Which strain along [100] under uniaxial stress puts the band gap of Ge2Sn2Se3S (Pm) at 0.59 eV, allowing 0.01 eV either way? Runs with LDA in SIESTA provide the answer. The geometries used here were relaxed in advance with rev-vdW-DF2. Runs were possible at a fixed set of values, namely -2.4, -1.2, 0 and +1.2 %.

We start at 0 %. The result is 0.54 eV. This falls short of the target. With only one run, the right direction is unknown. A second run at −2.4 % gives 0.47 eV. A linear estimate from the last two runs puts the target near +1.7 %. We run at +1.2 %, the nearest setting. The result is 0.59 eV. It lies within the tolerance of the target. No further run is needed.